## Zr3TiO8 (I-42m): finding the share of Zr replaced by Hf that gives the wanted formation energy

To find the share of Zr replaced by Hf at which the formation energy of Zr3TiO8 (I-42m) comes to -3.4694 eV/atom, give or take 0.0040 eV/atom, I did a series of PBEsol runs in VASP 6.6.1. I have 0, 33.3, 66.7 and 100 % to choose from when setting up runs, and nothing in between.

Starting at 100 %, I get -3.5190 eV/atom.

Since the starting setting was already an extreme one and the result was too low, I could only move in one direction. The next run, with 33.3 %, gives -3.4690 eV/atom. The target of -3.4694 eV/atom is met within the tolerance, and the search stops.